At which biaxial strain in the (0001) plane does the strain normal to the plane of MgPb2Se3 (P-3m1) come to -1.129 %, within 0.200 %? This was determined from LDA calculations performed in CP2K. Runs are available at -2.4, -1.2, +1.2 and +2.4 % and at no other settings.

At -1.2 %, the initial run gave a value of 1.133 %. The current result was too high, and given that a crystal that is stretched in a plane usually gets thinner across it, the appropriate next setting was +2.4 %. This run returned -2.362 %.

From a linear estimate through the last two runs, the target should be reached at roughly +1.1 %. At +1.2 %, the closest accessible setting, the value was -1.181 %. The result is within the tolerance, and no further runs were needed. In total the search took three runs.